What thickness of a film with (11-20) faces brings the band gap of BN (wurtzite) to 3.62 eV? We accept anything within 0.09 eV and find it with PBE calculations in VASP. Keep in mind that runs are possible only at 3.8, 6.4, 8.9 and 11.5 Å, and at no other setting.

The first run is at 3.8 Å, and it gives 2.17 eV. Starting at the edge of the available settings gave a value below what we want. Nothing lies past that edge, so the search can only continue inward, with 8.9 Å. That run gives 3.82 eV. We know the answer lies somewhere between 3.8 Å and 8.9 Å. So we pick 6.4 Å in that range and get 3.60 eV. That is within the tolerance of the target, so the search ends here.